Using Tersoff in LAMMPS, I look for the biaxial strain in the (0001) plane at which Si3Ge (P3m1) reaches a density of 3.080 g/cm³, within 0.008 g/cm³. The settings I can compute are limited to -1.6, -0.8, 0, +0.8 and +1.6 %.

At 0 %, the result is 3.155 g/cm³. The value so far is too high. Since stretching a crystal usually lowers its density, I moved to +0.8 %, which gives 3.118 g/cm³. A linear estimate from the two latest runs gives about +1.62 %. The closest setting I can use is +1.6 %. It gives 3.080 g/cm³. This result lies within the tolerance of the target, and I stop after three runs.